Finding the biaxial strain in the (001) plane that gives Na4Au3 (Cmmm) the wanted density

This entry searches for the biaxial strain in the (001) plane at which the density of Na4Au3 (Cmmm) is 7.91 g/cm³, allowing 0.01 g/cm³. PBEsol calculations in Quantum ESPRESSO 7.5 supply the values. Runs are possible only at the following settings: -0.5, 0, +0.5 and +1 %.

Starting at 0 %, the calculation gives 8.06 g/cm³. So far the result is too high. It is known that stretching a crystal usually lowers its density. That points to +0.5 % as the next setting, and it gives 7.99 g/cm³. From the last two runs, a linear estimate gives +1.07 %. The closest setting available is +1 %, and it gives 7.92 g/cm³. This meets the target of 7.91 g/cm³ within the tolerance, which ends the search.